The aim was to find, among 11 crystals that contain nickel, one whose mean nearest-neighbour distance is 2.5074 Å to within 0.0100 Å. I used TPSS in VASP and calculated one candidate at a time. Below, each candidate is listed with its known mean atomic mass.

| candidate | structure | mean atomic mass (u) |
|---|---|---|
| Ni4CuSn5 | P4/m | 89.2 |
| Mn2CoNi | P4/mmm | 56.9 |
| CoNiSi2 | P4/mmm | 43.4 |
| FeNiP | P-62m | 48.5 |
| Ni5Si3 | Cmmm | 47.2 |
| NiW3 | Cu3Au type | 152.6 |
| MnGaNi2 | I4/mmm | 60.5 |
| Al4NiPt3 | R3 | 94.0 |
| MnNi2Sn | Heusler | 72.8 |
| ZrTi2NiSi4 | Pm | 44.7 |
| NiSb | P6_3/mmc | 90.2 |

For crystals that contain nickel, earlier results indicate that a higher mean atomic mass mostly goes with a larger mean nearest-neighbour distance, and I chose the candidates with this in mind. The first candidate is Al4NiPt3, and its mean nearest-neighbour distance comes out as 2.5196 Å. That is too high, so I turned next to a crystal with a lower mean atomic mass: NiSb, whose mean atomic mass is 90.2 u. It gives 2.4998 Å. This crystal is the one I was looking for.